Strain along [11-20] under uniaxial stress as a means to set the uniaxial stress of CdAuSn2 (P-6m2)

This section finds the strain along [11-20] under uniaxial stress at which CdAuSn2 (P-6m2) has a uniaxial stress of 0.41 GPa, within 0.06 GPa. The runs use PBE in VASP 6.6.1. Values can be obtained at -2.4, -1.2, +1.2 and +2.4 %, but not in between.

The first run, at -1.2 %, gives -0.37 GPa. The result so far is too low. Since more stretching needs more tensile stress, the next setting is +2.4 %. It gives 0.64 GPa. A straight line through the last two points crosses the target at about +1.6 %. The run at +1.2 %, the nearest setting, gives 0.41 GPa. This is within the tolerance. The search ends here.

Every run described so far appears in the table below, in the order in which it was done.

| strain (%) | uniaxial stress (GPa) |
|---|---|
| -1.2 | -0.37 |
| 2.4 | 0.64 |
| 1.2 | 0.41 |